### Searching among crystals that contain rubidium for a target density

Looking for a density of 3.620 g/cm³ within 0.030 g/cm³ among 12 crystals that contain rubidium, calculating one candidate at a time with PBEsol in VASP. The candidates with their known mean atomic mass:

| candidate | mean atomic mass (u) |
|---|---|
| Cs3RbBr4 (Pm-3m) | 100.48 |
| RbLaTi2S6 (P4/mmm) | 51.25 |
| RbB3C5 (Amm2) | 19.77 |
| Rb2SnBr6 (Fm-3m) | 85.45 |
| CsRb5O6 (Imm2) | 54.69 |
| Rb4SiO4 (P-1) | 48.22 |
| RbMgCuF4 (P4/mmm) | 35.62 |
| Cs3Rb5O4 (Cm) | 74.17 |
| RbV2O5 (Pmmn) | 33.42 |
| CsRbZrCl6 (F-43m) | 58.03 |
| RbKMg2F6 (P4/mmm) | 28.72 |
| RbScTiO4 (I4mm) | 34.61 |

Earlier work on crystals that contain rubidium suggests a rule of thumb: where the mean atomic mass is higher, the density is mostly higher too. We follow it here. First candidate: RbScTiO4, with a density of 3.861 g/cm³. Since the value exceeds the target, the next candidate is RbB3C5, whose mean atomic mass is lower at 19.77 u. Its result is 2.209 g/cm³. Drawing a straight line through the two latest points suggests a mean atomic mass near 32.45 u. So next is RbV2O5 (33.42 u): 3.606 g/cm³. This is the crystal we were looking for, found after three runs.